Finding the strain along [110] under uniaxial stress that gives TiVO4 (P-42_1m) a chosen density

For TiVO4 (P-42_1m), what strain along [110] under uniaxial stress gives a density of 4.236 g/cm³ within 0.004 g/cm³? Calculations with PET-OMat-S, done in UPET, will tell us. Runs were not possible at arbitrary settings. We could use -1, 0, +1 and +2 % and no others.

Our first calculation is at 0 %. The result is 4.293 g/cm³. The result so far is too high. Since stretching a crystal usually lowers its density, the next setting should lie on the side that corrects this, so we ran +1 %, which gave 4.265 g/cm³. Drawing a straight line through the last two results, we expect the target near +2.0 %. We take the closest setting we can, +2 %, and get 4.237 g/cm³. The value is within the tolerance, which completes the search after three runs.

To see the runs side by side, the table below gives each of them in the order it was carried out.

```
strain (%)  density (g/cm³)
0                     4.293
1                     4.265
2                     4.237
```